This search looks for the strain along [001] under uniaxial stress at which the volume per atom of ScTlF4 (P4/mmm) hits 19.111 Å³ to within 0.020 Å³, using PBE as implemented in CP2K. Calculations can be done at 0, +1, +2 and +3 %, and at no other setting.

Starting point: +1 %, which gives 18.782 Å³. Our last value was too low, and since stretching a crystal usually gives it more volume, we know where to look next. The run at +2 % gives 18.936 Å³. A straight line through the last two runs reaches the target at about +3.1 %. The nearest setting we can use is +3 %, and it gives 19.098 Å³. That is close enough to 19.111 Å³ to count, so the search ends after three runs.

The runs described above are listed below in the order in which they were made.

| strain (%) | volume per atom (Å³) |
|---|---|
| 1 | 18.782 |
| 2 | 18.936 |
| 3 | 19.098 |